Mean nearest-neighbour distance of La3YO6 (P3m1) as a function of biaxial strain in the (0001) plane

At what biaxial strain in the (0001) plane does the mean nearest-neighbour distance of La3YO6 (P3m1) come to 2.3808 Å, within 0.0006 Å? Calculations with PBE in Quantum ESPRESSO 7.5 answer this. The computed data cover only the settings -0.5, 0, +0.5 and +1 %.

Initially, at 0 %, the value is 2.3848 Å.

The result is too high, and because stretching a crystal usually moves its atoms apart, the correction points toward -0.5 %. The run there gives 2.3806 Å.

The result matches the target of 2.3808 Å within the tolerance, so the search ends after two runs.

Interpolation between the runs places the exact value of 2.3808 Å at about -0.476 %.